**Which of the crystals of three elements has the required volume per atom?**

Which of 12 crystals of three elements has a volume per atom of 12.00 Å³, to within 1.00 Å³? The volume per atom is calculated with PET-OMat-S in UPET, one candidate at a time. Each candidate's mean atomic mass is available in advance, and the values are set out below.

```
candidate  structure  mean atomic mass (u)
HfVO4             Pc                 48.90
MgSnN2         P-4m2                 42.76
AlGa2As3          R3                 65.20
Ba3SrPb4          Cm                166.05
B4P3N          P-43m                 18.77
In4CuPd         I422                104.87
Al3RhN         Pm-3m                 39.57
Nb2VN3          C2/m                 46.46
InAu2Bi        P-6m2                179.44
K2PtBr4       P4/mmm                 84.70
Sr3Fe2O6      I4/mmm                 42.78
TiNbCo6       P4/mmm                 61.80
```

We are guided by earlier results for crystals of three elements: within this group, a higher mean atomic mass mostly goes with a larger volume per atom. For the first candidate, InAu2Bi, we obtain a volume per atom of 24.86 Å³. To bring the value down, we move to In4CuPd, whose mean atomic mass of 104.87 u is lower. Its result is 20.59 Å³. Too high, so a lower mean atomic mass is wanted. We take AlGa2As3 (65.20 u), which yields 23.71 Å³. The result for AlGa2As3 moved away from the target, against the rule of thumb, so the mean atomic mass is not all that counts. The search goes on. Since the value is too high, we choose B4P3N, with a lower mean atomic mass of 18.77 u, and obtain 10.25 Å³. A straight line through the last two results puts the target at a mean atomic mass of about 24.81 u. Of the candidates left, Al3RhN (39.57 u) comes nearest, and it gives 12.34 Å³. That matches the target of 12.00 Å³, so this crystal is the one sought.